# The shear modulus of crystals that contain scandium and the search for a target value

Which of 10 crystals that contain scandium has a shear modulus of 79.4 GPa, within 6.0 GPa? The shear modulus is calculated with PET-MAD-S 1.6 in UPET 0.3.1, one candidate at a time.

From earlier calculations, the formation energy of every candidate is already known.

| candidate | formation energy (eV/atom) |
|---|---|
| Sc2Zr2Al3 (P6/mmm) | −0.43 |
| ScTiN2 (Pmmn) | −2.12 |
| YSc2InN4 (I4/mmm) | −1.54 |
| ScInN2 (C2/m) | −1.06 |
| Sc2InBN4 (P2/m) | −1.04 |
| ScVH2 (Pmmm) | −0.22 |
| ScTaP2 (P6_3/mmc) | −1.20 |
| ScH2F (P4/mmm) | −1.53 |
| Sc2AlGaSb4 (P4/mmm) | −0.46 |
| Sc2VN3 (P-3m1) | −1.88 |

Within crystals that contain scandium, formation energy and shear modulus mostly move in opposite directions in earlier results, with a higher formation energy giving a lower shear modulus. This guides which candidate comes next. The search starts with YSc2InN4, which gives 122.4 GPa. That lies above the target. Choosing a higher formation energy leads to Sc2InBN4, at −1.04 eV/atom, which gives 58.8 GPa. A straight line through the last two results puts the target at a formation energy of about −1.20 eV/atom. Of those left, ScTaP2 comes nearest (−1.20 eV/atom), and it gives 77.2 GPa. The answer is ScTaP2, with 77.2 GPa, after three runs.